The question is at what pressure the change in volume per atom of SrZrCo2O6 (P4/mmm) reaches -1.46 %, to within 0.20 %. It is answered by calculations with PET-MAD-S 1.6 in UPET. The set-up allows 3, 6, 9 and 12 GPa only, so any answer has to come from one of these.

Starting at 9 GPa, the result is -3.78 %. That is too low, and one run does not show which way to go, so a second run is made at 6 GPa. It gives -2.61 %. The last two runs, joined by a straight line, point to roughly 3.1 GPa. Running at 3 GPa, the nearest available, gives -1.36 %. That is near enough to -1.46 %. Search finished after three runs.